**A search over yttrium-doped crystals for a chosen change in volume per atom**

In this exercise we look among 13 yttrium-doped crystals for one with a change in volume per atom of 3.23 %, within 0.30 %. The change in volume per atom is calculated for one candidate at a time with PBEsol in VASP.

For every candidate the distance to the site's neighbours is known from earlier calculations, and the table below summarises these values.

| candidate | crystal structure | defect | mean distance to neighbours (Å) |
|---|---|---|---|
| ZrNbO4 | P-4m2 | Y-doped, cell of 24 atoms | 2.23 |
| TiVSi2 | Cmmm | Y-doped, cell of 32 atoms | 3.01 |
| KLaSiS4 | P2_1/m | Y-doped, cell of 28 atoms | 2.78 |
| SrPt2 | cubic Laves | Y-doped, cell of 24 atoms | 3.21 |
| SrF2 | fluorite | Y-doped, cell of 24 atoms | 2.29 |
| Sr6GaN5 | P6_3/mcm | Y-doped, cell of 24 atoms | 2.30 |
| Zn3CdO4 | Pm | Y-doped, cell of 32 atoms | 2.13 |
| ZrO2 | P4_2/nmc | Y-doped, cell of 24 atoms | 2.27 |
| BaMn2As2 | I4/mmm | Y-doped, cell of 25 atoms | 3.61 |
| SrC2S2N2 | C2/c | Y-doped, cell of 28 atoms | 2.38 |
| SnO2 | P4_2/mnm | Y-doped, cell of 24 atoms | 2.20 |
| LiSc2Pt | Heusler | Y-doped, cell of 32 atoms | 2.90 |
| Sc2O3 | R-3c | Y-doped, cell of 40 atoms | 2.24 |

Since earlier results for yttrium-doped crystals show that those with a larger distance to the site's neighbours mostly have a smaller change in volume per atom, we let the distance to the site's neighbours guide our choice.

We begin the search with Y-doped SrF2, obtaining a change in volume per atom of −0.38 %.

The result lies below the target. Following the rule of thumb, we pick a crystal whose distance to the site's neighbours is smaller, namely Y-doped Zn3CdO4 (2.13 Å), and obtain 3.12 %.

This matches the target of 3.23 %, so the search stops after two runs.